Searching over the biaxial strain in the (10-10) plane for a target density in MgZnO2 (P3m1)

Here the aim is to adjust the biaxial strain in the (10-10) plane until the density of MgZnO2 (P3m1) comes within 0.01 g/cm³ of 4.20 g/cm³. Each run is a calculation with rigid-ion Morse in LAMMPS. It should be kept in mind that runs are possible at -2, -1, 0, +1 and +2 % and at no other settings.

Our starting point is +1 %, which gives 4.23 g/cm³.

The current value is too high. From physics we expect the following: stretching a crystal usually lowers its density. Following this, we continue with +2 % and obtain 4.20 g/cm³.

The result meets the target of 4.20 g/cm³ within the tolerance, and no further runs are needed.